The goal is the strain along [0001] under uniaxial stress that brings the transverse strain of Ti2Te3 (P-31c) to 0.44 %, within 0.05 %. We calculate with PET-OMat-S in UPET 0.3.1. For this question, the data set offers runs at -1.6, -0.8, +0.8 and +1.6 % and nowhere else.

At -1.6 %, the first calculation yields 0.55 %.

Because the value is too high and a crystal that is stretched in one direction usually shrinks across it, the search chooses +0.8 % next. That run returns -0.26 %.

The target lies between the results at -1.6 % and +0.8 %, so the next run goes to -0.8 %, between them. It gives 0.28 %.

Between -1.6 % and -0.8 % the result passes the target of 0.44 %, but both values stay outside the tolerance and no further setting is available. The best result is 0.55 %, at -1.6 %. A straight line through the two results reaches the target at about -1.27 %.

The following table records all runs from this section in the order they ran.

| strain (%) | transverse strain (%) |
|---|---|
| -1.6 | 0.55 |
| 0.8 | -0.26 |
| -0.8 | 0.28 |